Here the question is at what biaxial strain in the plane normal to [001] the shortest interatomic distance of NbAs (CsCl type) comes to 2.801 Å within 0.002 Å, and it is answered by PBE calculations run in the unnamed plane-wave code. Only the settings 0, +0.7, +1.12 and +2.8 % were accessible in the calculations.

The search begins at 0 %, where the result is 2.787 Å.
It is known that stretching a crystal usually moves its atoms apart. With the current value too low, +0.7 % is chosen next and yields 2.796 Å.
A linear estimate from the last two points puts the target near +1.09 %, so the next run is at +1.12 %, the closest available setting. It yields 2.802 Å.
Since this is within the tolerance, no further runs are needed, and the search is complete after three runs.